Strain along [0001] under uniaxial stress and the minimum direct gap of B3SbAs2 (P3m1)

The strain along [0001] under uniaxial stress is sought at which the minimum direct gap of B3SbAs2 (P3m1) comes to 1.505 eV, to within 0.007 eV. Runs use PBE with FLEUR. All crystal structures are those relaxed with PBEsol before the present runs. Calculations are available only at -2.4, -1.6, -0.8 and 0 %.

First run: 0 %, giving 1.543 eV.

A value above the target at the end of the range leaves only one direction open. The run with −0.8 % comes next and gives 1.501 eV.

This is within the tolerance of the target, and the search ends after two runs.

Interpolation between the runs puts the exact value of 1.505 eV at about −0.724 %.